Which strain along [1-100] under uniaxial stress gives Si6SnC7 (R3m) the wanted density

Goal: a density of 3.868 g/cm³ for Si6SnC7 (R3m), within 0.008 g/cm³, by choice of strain along [1-100] under uniaxial stress. The runs are done with PET-OMat-S in UPET 0.3.1. Only the settings -3, -1.5, 0, +1.5 and +3 % are available for runs.

The search begins at 0 %, with a result of 3.907 g/cm³. The value so far is too high. Since stretching a crystal usually lowers its density, the next run uses +1.5 %. It gives 3.865 g/cm³. This falls within the tolerance. The search is complete after two runs.